In this exercise we ask at which share of Bi replaced by Sb the density of Bi2Te3 (C2/m) reaches 7.87 g/cm³, within 0.07 g/cm³. We answer it with LDA calculations in CP2K. Only the settings 0, 25, 50, 75 and 100 % are open to us, so we work with these.

Our first try is at 75 %, and it comes out at 6.87 g/cm³.

We are below the target and need a second point to find the direction. At 25 %, the result is 7.57 g/cm³.

Drawing a straight line through the last two points, we expect the target near 4 %. We run the closest setting, 0 %, and get 7.90 g/cm³.

This is within the tolerance, so the search ends here.